# Using biaxial strain in the (001) plane to adjust the volume per atom of ZnCdTeSe (Pmm2)

Calculations with LDA in GPAW are used to answer one question: at which biaxial strain in the (001) plane does ZnCdTeSe (Pmm2) reach a volume per atom of 26.571 Å³, within 0.040 Å³? The available settings are limited to -2, -1, 0, +1 and +2 %. Other settings cannot be computed.

The search begins at 0 %, and this run gives 26.748 Å³. Here the result is too high. Since stretching a crystal usually gives it more volume, we can tell where to look rather than guess. The next run uses −1 %, and it yields 26.551 Å³. That value is near enough to the target, so we stop after two runs.